Among 11 films with (010) faces, one with a density of states at the Fermi level of 1.57 states/eV per atom (within 0.02 states/eV per atom) is sought. Candidates are calculated one after the other with PBE in the unnamed code. Values of mean nearest-neighbour distance known from earlier calculations are listed below for each candidate:

| candidate | crystal structure | film | mean nearest-neighbour distance (Å) |
|---|---|---|---|
| CaZrSi2(010) | Amm2 | 10.2 Å | 2.64 |
| NiPtSiGe(010) | Pmc2_1 | 6.0 Å | 2.34 |
| Fe3Co2Pt(010) | Cmmm | 17.5 Å | 2.50 |
| CaMgZr2Si4(010) | – | 8 Å, Mg at the surface | 2.61 |
| ZrNb2(010) | Fmmm | 19.7 Å | 2.82 |
| AlNi2As(010) | Pmn2_1 | 10.8 Å | 2.36 |
| TiSi2(010) | Immm | 5.1 Å | 2.60 |
| Ni2PtRuSi2Ge2(010) | – | 12 Å, Ru at the surface | 2.35 |
| NiPtSi2(010) | Pmn2_1 | 16.2 Å | 2.35 |
| Cu5Pt(010) | C2/m | 11.8 Å | 2.56 |
| ZrTi2N3(010) | Immm | 8.8 Å | 2.09 |

The choice was guided by a trend seen in earlier results for films with (010) faces: a larger mean nearest-neighbour distance mostly comes with a higher density of states at the Fermi level. The search begins with NiPtSi2(010). Its density of states at the Fermi level comes out as 0.44 states/eV per atom. The value is too low. A candidate with a larger mean nearest-neighbour distance, ZrNb2(010) at 2.82 Å, was calculated next and yields 1.56 states/eV per atom. The result lies within tolerance, so this is the crystal being searched for.